Finding the biaxial strain in the (0001) plane at which Mo2Se3S (P3m1) reaches a given volume per atom

For Mo2Se3S (P3m1), the biaxial strain in the (0001) plane was sought at which the volume per atom equalled 20.024 Å³ to within 0.050 Å³. The runs used r2SCAN+D3(BJ) in GPAW 26.7.0. Runs were possible only at the following settings: -1, 0, +1 and +2 %.

A first calculation was made at 0 %. The result was 19.721 Å³. The run left the value too low. As stretching a crystal usually gives it more volume, the setting was moved to +1 %, and the result was 20.021 Å³. The result lay close enough to the target of 20.024 Å³, so the search stopped here.